Here is a search problem. For Ba3Zr2S7 (I4/mmm), at which biaxial strain in the (001) plane does the mean nearest-neighbour distance come to 2.677 Å within 0.002 Å? The runs use r2SCAN+D3(BJ)-ATM in the unnamed plane-wave code. For this exercise, a calculation can be done at -2.4, -1.6, -0.8 and 0 %, but not in between or beyond these values.

We start at 0 %. The result is 2.690 Å. The value so far is too high. Since stretching a crystal usually moves its atoms apart, the next setting should be -1.6 %. It gives 2.674 Å.

With the target between the values at -1.6 % and 0 %, we choose -0.8 % next. This gives 2.682 Å. Settings -1.6 % and -0.8 % sit next to each other and bracket the target of 2.677 Å, but both results fall outside the tolerance. So there is no setting to report, only the closest one, -1.6 %, which gives 2.674 Å. Interpolating linearly between the two gives an estimate of about -1.30 %.